WMo2S6 (Cm): the number of layers that gives a chosen minimum direct gap

This section asks which number of layers gives WMo2S6 (Cm) a minimum direct gap of 0.97 eV, within 0.04 eV, and answers it with PBE+D3(BJ) calculations in GPAW 26.7.0. Calculations can be done at 1, 2, 3 and 4 layers and at no other setting.

The search begins at 1 layer, with a result of 1.69 eV. A value that is too high at the outermost setting leaves a single direction open. The search therefore continues with 2 layers and obtains 1.16 eV. The last change went the right way without reaching the target. Continuing to 3 layers gives 0.99 eV. This is within the tolerance, and the search ends.